Using GPAW 26.7.0 with PBE, runs at several settings were made to find the pressure at which the maximum atomic spin moment of VMnO3 (R-3) is 3.862 μB, within 0.006 μB. Only the settings 0, 1.5, 3 and 6 GPa were available for the runs.

At 0 GPa, the first calculation gives 3.996 μB. Run one used an end setting and came out too high. That leaves settings on one side only. Next is 3 GPa, which gives 3.934 μB.

Drawing a straight line through the last two results, the target would be reached at about 6.5 GPa. The closest setting available is 6 GPa, and it gives 3.866 μB. That is within the tolerance, so this run concluded the search.

The following table brings together each of these runs, listed in the order they were done.

```
pressure (GPa)  max. spin moment of an atom (μB)
0                                          3.996
3                                          3.934
6                                          3.866
```